Among 11 crystals that contain germanium, the task is to find one with a band gap of 3.572 eV, within 0.100 eV. Candidates were run with PBE0@PBE in GPAW, one by one. Structures were relaxed with r2SCAN+D3(BJ) first, and the properties were then calculated on those fixed structures with a different method.

Below are the candidates with their mean atomic mass, a property known in advance.

```
candidate         mean atomic mass (u)
Ge2H2O3 (R-3)                     27.9
ZrGeTe4 (Cmc2_1)                 112.4
La2GeBr2 (R-3m)                  102.1
GeSnSe3S (P3m1)                   76.7
Ga2Ge4O11 (P-1)                   35.6
Al2Ge4O11 (P-1)                   30.6
GeSnO3 (C2/m)                     47.9
GeSn3S8 (P2/m)                    57.1
GeP (C2/m)                        51.8
In2Ge4O11 (P-1)                   40.9
Ge2CO2 (I-4m2)                    37.9
```

Earlier results for crystals that contain germanium show that those with a higher mean atomic mass mostly have a smaller band gap. This guides the choice of the next candidate. Starting with GeSn3S8, the calculated band gap is 2.571 eV. That is too low, so a crystal with a lower mean atomic mass comes next: In2Ge4O11, with a mean atomic mass of 40.9 u. It gives 3.603 eV. That matches the target of 3.572 eV, and the search ends with this crystal.